This memo tracks a search through 12 crystals that contain scandium for a density of 1.27 g/cm³, within 0.10 g/cm³. Each candidate is run separately with PBEsol in Quantum ESPRESSO. For reference, the known values of mean atomic mass are:

\begin{tabular}{lr}
\hline
candidate & mean atomic mass (u) \\
\hline
ScAlAg2 (Heusler) & 72 \\
Sc4AlRu3 (Im-3m) & 64 \\
YSc4AlN6 (Cm) & 32 \\
La3Sc3Tl2C2 (P-4m2) & 98 \\
Li3Sc (Cu3Au type) & 16 \\
ScNbSi4 (F222) & 42 \\
Sc3Al3Ga2Ir (P-62m) & 61 \\
Y2ScInN4 (P2/m) & 49 \\
Sc4GaInN6 (Cm) & 37 \\
Sc2In2BN5 (R3m) & 40 \\
Y6ScGaN8 (P2/m) & 48 \\
Sc2Zn2CdPt (Amm2) & 88 \\
\hline
\end{tabular}

Within crystals that contain scandium, the density is mostly higher when the mean atomic mass is higher, based on earlier results. We lean on that here.

Starting with Y6ScGaN8, we get a density of 5.91 g/cm³.

Above target, so on to Li3Sc, where the mean atomic mass is lower (16 u). It gives 1.30 g/cm³.

This crystal fits the requirement, which wraps up the search after two runs.